The question is at which share of Cu replaced by Ag the lattice parameter a of Cu2O (Pn-3m) reaches 4.630 Å, within 0.020 Å, and PBEsol calculations in VASP are used to find it. Keep in mind that the available settings are limited to 0, 25, 75 and 100 %.

The first run, at 100 %, gives 4.704 Å.

The first run used the setting at the very end of the range, and its result was too high, so the search continued with the settings on the only side left, beginning with 75 %. It gave 4.619 Å.

This is close enough to the target of 4.630 Å, and the search ends after two runs.